At which biaxial strain in the (0001) plane does the in-plane stress of MoN (P6_3mc) equal 3.791 GPa, within 0.900 GPa? Calculations with r2SCAN in VASP settle it. Only -1.5, -0.75, +0.75 and +1.5 % can be used. Other settings are not available for runs.

The search starts at -0.75 %. The result is -4.780 GPa.

So far the result is too low. Since more stretching needs more tensile stress, the search moves to +0.75 %. That run gives 4.418 GPa.

That is close enough to 3.791 GPa. No further runs are needed.

Exactly 3.791 GPa would lie at about +0.648 %. This follows from interpolation between the runs.